The question here is simple: which strain along [1-100] under uniaxial stress gives ZnGeO3 (R-3) a transverse strain of -0.54 %, to within 0.07 %? We answer it step by step with PET-OMat-S calculations in UPET 0.3.1. Each calculation has to use one of the settings listed here: -2, -1, +1 and +2 %.

Our first calculation is at -1 %. The result is 0.36 %. At the moment the value is too high. It helps to recall that a crystal that is stretched in one direction usually shrinks across it. Following this, we choose +1 %, and the result is -0.29 %. Fitting a straight line to the last two runs puts the target at about +1.8 %. Running at the nearest available setting, +2 %, we obtain -0.55 %. That is close enough to the target of -0.54 %, and we can stop.